Among 11 films with (11-20) faces that contain sulfur, the one with an electron affinity of 2.576 eV, within 0.060 eV, is sought. The electron affinity is calculated for one candidate at a time with WC in GPAW. Prior to these calculations, all structures had been relaxed with PBEsol. Values of band gap from earlier calculations are given below for all candidates.

| candidate | crystal structure | film | band gap (eV) |
|---|---|---|---|
| Y6Sc3Al3S4O14(11-20) | – | 8 Å, S at the surface | 3.08 |
| Zn2TeS(11-20) | R3m | 4.0 Å | 2.89 |
| Mg3Te2S(11-20) | P-3m1 | 4.0 Å | 1.68 |
| Zn2Cd2TeS3(11-20) | – | 8 Å, Te at the surface | 2.15 |
| MgCdSeS(11-20) | P3m1 | 16.7 Å | 1.96 |
| InTlS2(11-20) | R-3m | 5.8 Å | 0.78 |
| Ge3TeSeS(11-20) | P3m1 | 7.9 Å | 0.76 |
| B2CS(11-20) | R3m | 8.7 Å | 0.55 |
| Mg3HgTe2S2(11-20) | P3m1 | 10.8 Å | 1.51 |
| NaBiS2(11-20) | R-3m | 4.0 Å | 2.29 |
| Ca2SF2(11-20) | – | 10 Å, Ca at the surface | 3.18 |

In earlier results for films with (11-20) faces that contain sulfur, the band gap and the electron affinity mostly change in opposite directions. This relation, limited to films with (11-20) faces that contain sulfur, served as a guide in the search.

The first candidate is Ge3TeSeS(11-20), for which an electron affinity of 3.960 eV is obtained.

A crystal with a larger band gap is required because the result lies above the target. NaBiS2(11-20), with a band gap of 2.29 eV, is calculated next and gives 2.579 eV.

The target is met by NaBiS2(11-20), which gives 2.579 eV. In total, two runs were required.